# Using pressure to adjust the density of CdSnO2 (P4/nmm)

The question is this. At which pressure does the density of CdSnO2 (P4/nmm) reach 5.590 g/cm³, within 0.030 g/cm³? We answer it with calculations using PET-OMat-S in UPET. The available settings are limited to 0, 1.5, 3, 4.5 and 6 GPa. Other settings cannot be computed.

The search begins at 4.5 GPa, and this run gives 5.712 g/cm³.

Here the result is too high. Since pressure raises the density, we can tell where to look rather than guess. The next run uses 1.5 GPa, and it yields 5.445 g/cm³.

A linear estimate from the last two runs puts the target at about 3.1 GPa. The closest setting we can use is 3 GPa, and it gives 5.586 g/cm³.

That value is near enough to the target, so we stop after three runs.